**Finding the biaxial strain in the (0001) plane at which YbMn2Sb2 (P-3m1) reaches a given maximum atomic spin moment**

To find the biaxial strain in the (0001) plane that gives YbMn2Sb2 (P-3m1) a maximum atomic spin moment of 3.558 μB within 0.007 μB, I ran PBEsol calculations in VASP 6.6.1. We can only run the calculations at -3, -2, -1 and 0 %.

I started at 0 %, which gives 3.653 μB.

With the first run at the limit of the range giving a value that was too high, every remaining setting lies on one side of it. Next in line was −1 %, which gave 3.610 μB.

The last two runs give a linear estimate of about −2.2 %. The next run is at −2 %, the nearest setting, and gives 3.562 μB.

This lies within the tolerance of the target, which ends the search.